The Fermi velocity of Y2C (R-3m) as the pressure is varied

At which pressure does the Fermi velocity of Y2C (R-3m) come to 2.371 ×10⁵ m/s, within 0.005 ×10⁵ m/s? We answered this with PBE calculations in FLEUR. Before these calculations, the structures were relaxed with PBEsol. Only 0, 1.5, 3, 4.5 and 6 GPa are available as settings for the runs.

The first run, at 0 GPa, gives 2.271 ×10⁵ m/s.

The result of the first run was too low. That run used a setting at the end of the range, so only one side was left to search. With 1.5 GPa, the value was 2.296 ×10⁵ m/s.

From a straight line through the last two results, the target lies at about 6.0 GPa. At 6 GPa, the closest setting, the value is 2.369 ×10⁵ m/s.

The search stops here, since the result matches 2.371 ×10⁵ m/s within the tolerance.

The table below lists all runs in the order in which they were made.

| pressure (GPa) | mean Fermi velocity (×10⁵ m/s) |
|---|---|
| 0 | 2.271 |
| 1.5 | 2.296 |
| 6 | 2.369 |